### Picking a crystal by its formation energy from among crystals of space group Imm2 that contain sulfur

Which of 13 crystals of space group Imm2 that contain sulfur has a formation energy of -1.005 eV/atom, within 0.050 eV/atom? I calculated the formation energy with r2SCAN in VASP, one candidate at a time.

The table below lists the volume per atom for every candidate, taken from earlier calculations.

```
candidate  volume per atom (Å³)
Zn3SeS2                   20.56
Cd5SeS4                   26.11
Cd5TeSe3S                 29.36
In2Se2S                   29.00
Zn2CdS3                   21.33
Hg5TeSeS3                 28.61
Zn2BeSeS2                 18.69
Mg5TeSeS3                 25.23
Ba3SrS6                   28.02
Cd3SeS2                   26.56
Ti2SeS                    16.02
Hg3TeSeS                  30.34
SnPb2SeS2                 26.73
```

For crystals of space group Imm2 that contain sulfur, earlier results show a clear tendency: a larger volume per atom mostly comes with a higher formation energy. I let this guide the choice. The search opens with Zn3SeS2, whose formation energy turns out to be -0.932 eV/atom. The value is too high, so the next candidate has a smaller volume per atom: Zn2BeSeS2, at 18.69 Å³, giving -0.987 eV/atom. This crystal fits the target of -1.005 eV/atom, and I stopped there after two runs.